# Adjusting thickness of a film with (0001) faces to obtain a given surface energy for NbSi2 (P6_422)

At which thickness of a film with (0001) faces does the surface energy of NbSi2 (P6_422) come to 2.38 J/m², within 0.01 J/m²? I settle this with PBEsol calculations in VASP 6.6.1. The set of settings I can compute is fixed to 4.4, 8.8, 13.1 and 17.5 Å, and no other setting can be checked.

The first run, at 17.5 Å, gives 2.53 J/m². I began at the extreme setting of the range. That result was above the target, which leaves only the settings on one side. With 8.8 Å I get 2.50 J/m².

I continue further in the same direction, to 4.4 Å. The result is 2.37 J/m². That meets the target of 2.38 J/m² within the tolerance, and the search ends after three runs.